## Picking one of the nitrogen-doped crystals by its substitution energy

The aim is to find, among 14 nitrogen-doped crystals, one with a substitution energy of 4.469 eV, to within 0.300 eV. Candidates are calculated one after another with PBE, using VASP 6.6.1.

From previous calculations, the changes in volume per atom of the candidates are:

```
candidate     crystal structure                                                              defect  change in volume (%)
Ba2LaTaCu2O8             P4/mmm                                           N-doped, cell of 28 atoms                  -0.6
MgO                      I4/mmm  N-doped, −1.2% biaxial strain in the (001) plane, cell of 32 atoms                   0.7
Cd2As2O7                   C2/m                                           N-doped, cell of 33 atoms                   0.3
SrHfCO                      R3m                                           N-doped, cell of 28 atoms                   0.1
Ti3NbAl2C2                 P3m1                                           N-doped, cell of 32 atoms                  -0.7
YNbO4                      P2/c                                           N-doped, cell of 24 atoms                   0.7
HfTiC2                     R-3m                                           N-doped, cell of 28 atoms                  -0.4
Si3Ge                      R-3m                                           N-doped, cell of 32 atoms                  -3.9
NbSi3C4                    P3m1                                           N-doped, cell of 32 atoms                  -0.5
La2O3                     P-3m1   N-doped, +1% biaxial strain in the (0001) plane, cell of 30 atoms                   0.4
SnSiO4                     Cmmm                                           N-doped, cell of 24 atoms                   1.0
SiC                        Pmm2  N-doped, +2.4% biaxial strain in the (010) plane, cell of 32 atoms                   0.5
La2Hf2O7                  Fd-3m                                           N-doped, cell of 44 atoms                   0.3
BaSi2                      Pnma                                           N-doped, cell of 24 atoms                  -0.9
```

In previous results for nitrogen-doped crystals, the substitution energy is mostly higher when the change in volume per atom is larger. That trend guides which candidate to try.

We start with N-doped Si3Ge. Its substitution energy comes out as 1.568 eV.

The result is too low. We move to a crystal with a larger change in volume per atom, N-doped Ti3NbAl2C2 (-0.7 %), which gives -1.970 eV.

The calculation for N-doped Ti3NbAl2C2 moved away from the target. The change in volume per atom does not decide everything, and the search continues from here. Since the value lies below the target, we take N-doped MgO, whose change in volume per atom is larger at 0.7 %. Its result is 6.024 eV.

A linear estimate through the last two points gives a change in volume per atom of about 0.4 %. The remaining crystal closest to that is N-doped La2O3, at 0.4 %. It comes out at 5.258 eV.

A straight line through the last two results puts the target at a change in volume per atom of about 0.1 %. Of the crystals left, N-doped SrHfCO comes nearest, at 0.1 %, and gives 3.906 eV.

That is below the target, so the next candidate has a larger change in volume per atom: N-doped Cd2As2O7, at 0.3 %. It gives 4.375 eV.

The result is within the tolerance. This is the crystal we were searching for.